### Finding the share of S replaced by Se that gives HgS (zinc blende) a chosen lattice parameter a

For HgS (zinc blende), we look for the share of S replaced by Se that gives a lattice parameter a of 5.951 Å within 0.010 Å. The lattice parameter a is calculated with PBEsol, using Quantum ESPRESSO 7.5. Runs can be done at 0, 25, 50, 75 and 100 %, and at no other setting.

Starting at 0 %, the calculation gives 5.883 Å.

The result of the first run, made at the edge of the range of settings, was below the target. This leaves settings on one side only. Of these, 50 % is run next, with the result 6.010 Å.

A linear estimate from the last two runs puts the target near 27 %. We use the closest available setting, 25 %. It gives 5.947 Å.

The value is close enough to the target of 5.951 Å, so no further run is needed.